Searching crystals that contain aluminium for a chosen formation energy

The task is to find which of 11 crystals that contain aluminium has a formation energy of -3.310 eV/atom, within 0.100 eV/atom. We shall calculate the formation energy with PW91 in VASP, taking one candidate after another.

Earlier calculations provide the following values of the volume per atom for the candidates.

| candidate | structure | volume per atom (Å³) |
|---|---|---|
| NaAlGe | P4/nmm | 21.77 |
| ScAlO3 | cubic perovskite | 9.66 |
| AlRu | CsCl type | 13.59 |
| AlGaS3 | R3c | 18.09 |
| KAlGe | P4/nmm | 26.27 |
| AlGa3SbAs3 | Pmm2 | 25.13 |
| AlGa2As2N | Imm2 | 18.69 |
| AlTlAsP | Pmm2 | 25.75 |
| ScAlGa2N4 | Pm | 12.15 |
| ScAlO3 | C2/c | 9.68 |
| AlInAsP | Pmm2 | 24.82 |

In earlier results for crystals that contain aluminium, the volume per atom and the formation energy mostly rise together, with a larger volume per atom going with a higher formation energy. This tells us which candidate to pick.

1. The search starts with AlGa2As2N, for which we obtain -0.314 eV/atom.
2. Too high. Following the rule of thumb, we move to a smaller volume per atom and try ScAlO3 (C2/c) (9.68 Å³), which gives -3.281 eV/atom.

That is close enough to the target of -3.310 eV/atom, so the search ends with this crystal.